Question: which of 12 crystals of space group P6/mmm reaches a density of 3.40 g/cm³, within 0.40 g/cm³? I answer it one calculation at a time, with SevenNet-0 in SevenNet. The mean atomic mass of each candidate is already known:

\begin{tabular}{lr}
\hline
candidate & mean atomic mass (u) \\
\hline
RbSrAu10 & 178.57 \\
MgB2 & 15.31 \\
CaNi5 & 55.59 \\
DyGa2 & 100.65 \\
CaPd5 & 95.36 \\
ScB2 & 22.19 \\
CaPt5 & 169.25 \\
SrPt6B2 & 142.19 \\
SrGdCu10 & 73.36 \\
CaSi2 & 32.08 \\
Sn & 118.71 \\
YB2 & 36.84 \\
\hline
\end{tabular}

My choice follows earlier results for crystals of space group P6/mmm, in which the density is mostly higher where the mean atomic mass is higher. I begin with DyGa2 and get a density of 7.94 g/cm³. The result is above the target, so the next pick has a lower mean atomic mass. That is YB2, with 36.84 u, and it gives 5.02 g/cm³. Too high. Moving to a lower mean atomic mass, the next choice is MgB2 (15.31 u), which yields 2.65 g/cm³. Linear estimate: the target lies near a mean atomic mass of 22.12 u. The closest remaining candidate is ScB2 (22.19 u), which gives 3.66 g/cm³. This crystal fits, which ends the search.